Here the task is to pick, out of 11 crystals that contain lanthanum, one whose minimum direct gap is 2.11 eV, within 0.07 eV. Each candidate is run separately with LDA in GPAW 26.7.0. Here is the volume per atom for each candidate, taken from earlier calculations:

```
candidate    structure  volume per atom (Å³)
LaNbO4           P-4m2                 11.97
LaScO3           P-6m2                 17.83
La2LuScO6        P-6m2                 14.91
NaLaHf2O6        Fm-3m                 13.24
LaYAl2O6        P4/mmm                 10.12
KLaTi2O6        P4/mmm                 11.49
LaAs       zinc blende                 37.02
LaAlO3           P-6m2                 16.05
La2BrNF2         P-6m2                 19.86
LaLuO3            P3m1                 13.89
NaLaSn2O6        Fm-3m                 12.60
```

Going by earlier results for crystals that contain lanthanum, those with a larger volume per atom mostly have a smaller minimum direct gap. This guides which one to try.

1. First up is LaYAl2O6, which gives 3.47 eV.
2. Since the result is above the target, I picked LaScO3, with a larger volume per atom of 17.83 Å³, and got 1.86 eV.
3. A straight line through the last two results puts the target at a volume per atom of about 16.63 Å³. Of those left, LaAlO3 comes nearest (16.05 Å³), and it gives 2.16 eV.

With that, the search is over, since this crystal meets the target within tolerance.